**A prescribed volume per atom for Si5Ge3 (P-43m) and the biaxial strain in the (110) plane required to reach it**

Calculations with PET-OMat-S, performed with UPET, are used to establish at which biaxial strain in the (110) plane the volume per atom of Si5Ge3 (P-43m) comes to 20.613 Å³ within 0.050 Å³. The settings open to calculation are restricted to -3, -2, -1 and 0 %.

The search is begun at 0 %, where 21.527 Å³ is obtained. The value obtained so far is too high. Since stretching a crystal usually gives it more volume, the next run is made at -2 %, which gives 20.887 Å³. If the last two runs are joined by a straight line, the target is reached at about -2.9 %. The nearest setting that can be used is -3 %, where the value is 20.592 Å³. The tolerance is thereby met, and no further runs are needed.